The strain along [110] under uniaxial stress at which Cu2HgGeS4 (I-42m) attains a band gap of 0.496 eV, within 0.006 eV, is sought through calculations with mBJ in VASP. Structural relaxation preceded the calculations and was done with r2SCAN. The runs are restricted to 0, +0.75, +1.5 and +2.25 %.

Run one, at 0 %, gives 0.608 eV.

With the first run at the end of the range already too high, the remaining candidates lie on one side. Of these, +0.75 % comes next and gives 0.574 eV.

A straight line through the last two runs reaches the target at about +2.47 %, and the nearest available setting, +2.25 %, gives 0.494 eV.

This is within the tolerance of the target, and the search ends.